The target is a volume per atom of 12.02 Å³ for NaNO3 (R-3c), with a tolerance of 0.08 Å³. We vary the pressure and compute each setting with r2SCAN in VASP. Runs are possible only at 0, 2.5, 5 and 7.5 GPa, and the search therefore stays within this set.

Starting at 2.5 GPa, we find 11.29 Å³.
The current value is too low. Since pressure lowers the volume per atom, the search moves to 0 GPa, which gives 12.04 Å³.
This lies within the tolerance, and the search ends after two runs.
Between the runs, linear interpolation puts the exact value of 12.02 Å³ near 0.07 GPa.